Identification of a crystal with a prescribed electron affinity among films that contain titanium

Which of 10 films that contain titanium has an electron affinity of 3.70 eV, within 0.10 eV, is examined here with PBEsol in the unnamed code, the electron affinity being calculated for one candidate at a time. Earlier calculations provide the band gap for each candidate, as summarized below.

| candidate | crystal structure | film | band gap (eV) |
|---|---|---|---|
| Sr2TiO4(100) | I4/mmm | 3.9 Å | 3.0 |
| TiCdCu2S4(100) | I-42m | 5.4 Å | 1.3 |
| TiO2(101) | I4_1/amd | 7.0 Å | 2.8 |
| Hf2Ti2TeO7(100) | – | 12 Å, Te at the surface | 0.5 |
| HfTiO4(001) | P2/c | 7.6 Å | 2.4 |
| TiWSi2Ge2(110) | F222 | 4.1 Å | 0.0 |
| Ti3Pb2O8(110) | C2/m | 5.3 Å | 2.7 |
| KLaTi2O6(100) | I-42m | 10.9 Å | 2.4 |
| KLaTiO4(100) | P4/nmm | 7.6 Å | 3.0 |
| BaTiS4(001) | C2/c | 8.3 Å | 1.2 |

Earlier results indicate that, within films that contain titanium, the electron affinity mostly falls as the band gap rises: those with a larger band gap have a smaller electron affinity. The search was directed on this basis.

The search is begun with Hf2Ti2TeO7(100), giving 4.63 eV. This result is too high, so a crystal with a larger band gap is taken next: BaTiS4(001), with a band gap of 1.2 eV. It gives 3.89 eV. A linear estimate from the two most recent results suggests a band gap of roughly 1.4 eV. The closest candidate left is TiCdCu2S4(100), at 1.3 eV, which yields 4.69 eV. Against the expected trend, TiCdCu2S4(100) gives a value further from the target. Evidently the band gap is not the sole factor, and further candidates are examined. To lower the result, a crystal with a larger band gap is selected: HfTiO4(001) (2.4 eV). Its calculation yields 3.72 eV. The target of 3.70 eV is reached within the tolerance, and the search was completed after four runs with this crystal.